We want the strain along [1-100] under uniaxial stress at which ZnS (wurtzite) has a volume per atom of 19.916 Å³, to within 0.030 Å³, and we find it with PBE calculations in VASP 6.6.1. Only -3, -1.5, 0, +1.5 and +3 % are available as settings for the runs.

The search opens at 0 %, with a result of 20.203 Å³. Physics gives a clear hint here, since stretching a crystal usually gives it more volume. As the value so far is too high, the next step is −1.5 %, which yields 20.069 Å³.

The linear estimate from the last two runs is about −3.2 %. The nearest setting to that is −3 %, and the run there gives 19.934 Å³. That is within the tolerance, so the search ends here after three runs.